At which share of V replaced by Cr does the volume per atom of V (bcc) reach 12.6 Å³, within 0.1 Å³? We answer this with calculations using r2SCAN+rVV10 in VASP 6.6.1. Runs are available at 0, 25, 50, 75 and 100 % and at no other settings.

To begin, we try 75 %. The result is 11.6 Å³.

That is too low. With one run we cannot yet tell which way to go, so we try 50 % next and get 12.1 Å³.

A linear estimate from the last two runs points to about 25 %. The nearest setting available is 25 %, and there the result is 12.6 Å³.

This lies within the tolerance, so we are done.